Screening of crystals that contain calcium for a prescribed elastic constant C33

Objective: identify which of 14 crystals that contain calcium has an elastic constant C33 of 214.9 GPa, within 5.0 GPa. The elastic constant C33 is calculated for one candidate at a time with PET-MAD-S 1.6 in UPET 0.3.1. The candidates and their volume per atom, as obtained in earlier calculations:

| candidate | structure | volume per atom (Å³) |
|---|---|---|
| CaWO4 | I4_1/amd | 15.1 |
| CaCdPF | P4/nmm | 18.5 |
| BaCaCl2F2 | R-3m | 23.7 |
| CaHgH3 | R3c | 14.0 |
| Ca2AsCl | P3m1 | 29.9 |
| Ca3Ag3SbP2 | P-6 | 21.5 |
| Ca4Li2ZnCd | R-3m | 27.6 |
| CaGe3Se2S2 | P4/mmm | 22.4 |
| Ca3MgC4N8 | R-3m | 13.6 |
| Ca2PCl | P3m1 | 28.6 |
| Ca3Zr3In2N2 | P-4m2 | 20.3 |
| Ca2Ga3Pb3 | P-4m2 | 25.3 |
| KCaI3 | P4/mbm | 43.6 |
| CaMgH4 | P4/mmm | 10.7 |

The choice is guided by earlier results for crystals that contain calcium: in these, the elastic constant C33 is mostly lower where the volume per atom is larger.

The first candidate is CaWO4. Its elastic constant C33 is 154.7 GPa. The value is too low. Ca3MgC4N8, with its smaller volume per atom of 13.6 Å³, is calculated next and yields 215.2 GPa. This is the crystal that was looked for. No further candidates are examined.